Finding the biaxial strain in the (001) plane that gives TiN (rock salt) the wanted Fermi velocity

At which biaxial strain in the (001) plane does the Fermi velocity of TiN (rock salt) reach 7.200 ×10⁵ m/s, within 0.020 ×10⁵ m/s? To answer this I ran calculations with LDA in FLEUR MaX-R8.1. The calculations used crystal structures that had previously been relaxed with PBEsol. Only the settings -1.5, -0.75, 0, +0.75 and +1.5 % can be run, and no values in between.

The first run, at +1.5 %, gave 7.053 ×10⁵ m/s. +0.75 % was tried next, because the first run, made at the end of the range of settings, gave a value that was too low and left candidates on one side only. It gave 7.154 ×10⁵ m/s. This was a step in the right direction but not a sufficient one, so I went on to 0 %. It gave 7.254 ×10⁵ m/s. Neither 0 % nor +0.75 % gives a result within the tolerance, although these two settings are neighbours and their results lie on either side of 7.200 ×10⁵ m/s. Of the two, +0.75 % comes closest with 7.154 ×10⁵ m/s. Interpolating linearly between them would put 7.200 ×10⁵ m/s at about +0.40 %.